## Adjustment of strain along [010] under uniaxial stress to meet a volume per atom specification for Ta2Nb2AsP3 (C2)

Target: a volume per atom of 15.76 Å³ for Ta2Nb2AsP3 (C2), within 0.01 Å³. The setting varied is strain along [010] under uniaxial stress, and the volume per atom is calculated with PBEsol using GPAW 26.7.0. Runs are available only at -3, -2, -1 and 0 %.

At 0 %, the starting point, the result is 15.92 Å³. So far the value is too high, and stretching a crystal usually gives it more volume. On that basis -2 % is next. Outcome: 15.76 Å³. The result meets the target (15.76 Å³) within tolerance. Search complete.